Using PBEsol in the unnamed code, I looked for the strain along [001] under uniaxial stress that brings the mean nearest-neighbour distance of Ni3PtSi4 (Pm) to 2.305 Å, to within 0.001 Å. I should say that runs are possible at -2.4, -1.2, 0, +1.2 and +2.4 % and at nothing in between.

I started at 0 %, which gave 2.298 Å.

The value so far is too low. Since stretching a crystal usually moves its atoms apart, the next setting belongs on the side that corrects this, so I tried +2.4 %, which gives 2.305 Å.

That meets the target within the tolerance, so there was no need to go further. In all, the search used two runs.